## Searching crystals of four elements for one with a wanted maximum zone-centre phonon frequency without LO shift

Here is how I searched the 14 crystals of four elements for one with a maximum zone-centre phonon frequency without LO shift of 526.57 cm⁻¹, to within 20.00 cm⁻¹. Each maximum zone-centre phonon frequency without LO shift was calculated separately with PBEsol in VASP 6.6.1.

The following table gives the bulk modulus of all the candidates, as found in earlier calculations.

```
candidate    structure  bulk modulus (GPa)
Ga5SbAs2P2       I-4m2                70.5
LuScAl2O6        P-3m1               199.5
In2BAs2P         I-4m2                74.9
AlGaIn2Sb4       P-42m                46.4
Cd2MoSiO7           Cm                97.2
CdAg2SnTe4       I-42m                44.7
AlGaIn2O6        P-6m2               191.7
Sc3Al2InN6        P3m1               218.5
AlIn3Sb3P          R3m                49.4
LiIn3As2Se2      P-4m2                42.0
ZnAgPS4            I-4                40.8
Al3Ga2As2P3         Cm                80.0
Zn2Cd3TeS4       I-4m2                62.0
Tl2HgSiTe4       I-42m                27.1
```

In earlier results for crystals of four elements, the ones with a higher bulk modulus mostly have a higher maximum zone-centre phonon frequency without LO shift too, so I picked candidates with that in mind.

My first choice was AlGaIn2Sb4, and its maximum zone-centre phonon frequency without LO shift turned out to be 297.51 cm⁻¹.

To bring the value up, the next candidate needed a higher bulk modulus, so I took Cd2MoSiO7 (97.2 GPa), which gave 942.79 cm⁻¹.

A straight line through the last two results puts the target at a bulk modulus of about 64.4 GPa. Of the crystals left, Zn2Cd3TeS4 comes nearest, at 62.0 GPa, and it gave 293.62 cm⁻¹.

From a straight line through the last two results I estimated a bulk modulus of about 74.6 GPa, and In2BAs2P, at 74.9 GPa, was the closest one still untried. Its result was 535.52 cm⁻¹.

That matches 526.57 cm⁻¹, so this crystal is the one the search was after.